Adjusting strain along [110] under uniaxial stress to reach a set volume per atom for PbTiO3 (I4/m)

Calculations with optB88-vdW in CP2K are used to find the strain along [110] under uniaxial stress at which the volume per atom of PbTiO3 (I4/m) equals 15.168 Å³ to within 0.010 Å³. No settings other than -1, 0, +1 and +2 % can be run.

Run 1 at 0 %: 15.066 Å³. The result so far is too low, and stretching a crystal usually gives it more volume. On that basis the search continues with +1 %, which returns 15.165 Å³. This is within tolerance of the target, and the search ends.